The target is a band gap of 2.011 eV for Na2S (antifluorite), within 0.020 eV. The setting to vary is the share of S replaced by Se. Each run uses PBEsol+D3(BJ) in Quantum ESPRESSO. The geometry of each crystal was first relaxed with PBEsol. The search is limited to the settings 0, 25, 50, 75 and 100 %.

The search begins at 25 %. This gives 2.300 eV. The result exceeds the target. We need a second point to see the trend. At 50 %, the value is 2.170 eV. A straight line through the last two runs reaches the target at about 81 %. The nearest available setting is 75 %. It gives 2.085 eV. A linear estimate puts the target at about 97 %. The closest setting we can use is 100 %. This yields 2.007 eV. That lies within the tolerance. The search took four runs.